This search looked among 9 crystals that contain indium for one with a volume per atom of 11.239 Å³, within 0.600 Å³, calculating one candidate after another with LDA in CP2K 2026.2. Each candidate's mean atomic mass, known beforehand, is given in the table below.

| candidate | structure | mean atomic mass (u) |
|---|---|---|
| ZnInCuSe3 | Cm | 80.11 |
| Ga2InAs3 | I-4m2 | 79.84 |
| In5As4P | R3m | 90.48 |
| YSc3InN5 | R3m | 40.86 |
| InB5P3N3 | Amm2 | 25.32 |
| GaIn3AsN3 | Pm | 66.39 |
| AlInAsP | Pmm2 | 61.92 |
| GaInBiAs | Pmm2 | 117.11 |
| Al3InN4 | Pmm2 | 31.47 |

Previous results for crystals that contain indium indicated that the volume per atom mostly rose with the mean atomic mass, those with a higher mean atomic mass having a larger volume per atom. The search followed this.

1. First, In5As4P was calculated: 27.072 Å³.
2. The result was too high. Next came Al3InN4, with a lower mean atomic mass of 31.47 u, which gave 11.276 Å³.

The crystal sought had been found, after two runs.